At which biaxial strain in the (001) plane does the density of WMo2 (C2/m) reach 13.47 g/cm³, within 0.03 g/cm³? This is answered with EAM calculations in LAMMPS 22 Jul 2025. The available settings are limited to -2, -1, 0, +1 and +2 %.

The search begins at 0 %, with a result of 13.17 g/cm³. Current result: too low. Because stretching a crystal usually lowers its density, the search moves to -1 %. Result: 13.32 g/cm³.

The last two runs, joined by a straight line, put the target near -2.0 %. The run at -2 %, the closest setting available, gives 13.48 g/cm³. This meets the target of 13.47 g/cm³ within tolerance, so no further runs are needed.